This search looks among 13 crystals of space group C2 for a formation energy of -0.9445 eV/atom, within 0.1000 eV/atom, calculating one candidate at a time with PBEsol in GPAW. The table lists the mean atomic mass of each candidate, which is already known.

| candidate | mean atomic mass (u) |
|---|---|
| LuScSi2O7 | 35 |
| In4N3F3 | 56 |
| Zn4Te2SeS | 78 |
| AlGa2In2As5 | 77 |
| Lu3Y3Ta2O14 | 63 |
| Ta2SiGe3 | 101 |
| LiAg3Sn2H4 | 57 |
| Y4N3F3 | 45 |
| Ga2In3Sb5 | 109 |
| Si2Ge3SnN8 | 36 |
| LiAgP2Se6 | 65 |
| HfSiO4 | 45 |
| TiSnO4 | 38 |

For crystals of space group C2, earlier results indicate that the formation energy is mostly higher where the mean atomic mass is higher, which informs the choice of candidate. For the first candidate, LiAgP2Se6, the result is -0.2291 eV/atom. In4N3F3 follows, as its mean atomic mass of 56 u is lower and the last result was too high. The result is -0.8975 eV/atom. With the target of -0.9445 eV/atom met within the tolerance, this crystal is the one that was looked for.